# Which biaxial strain in its plane gives Bi5SbTe9 (single layer) the wanted ionisation energy

For Bi5SbTe9 (single layer), the biaxial strain in its plane that gives an ionisation energy of 5.044 eV, within 0.006 eV, is sought here with PBEsol+D3(BJ) in GPAW. All calculations start from structures relaxed with PBEsol. Calculations can be carried out only at the following settings: -1, -0.5, 0, +0.5 and +1 %.

At 0 %, the first run gives 5.112 eV. This is too high, and one run does not show which way to go, so a second run is made at -1 %. It gives 5.045 eV. This is within the tolerance of the target, and the search ends.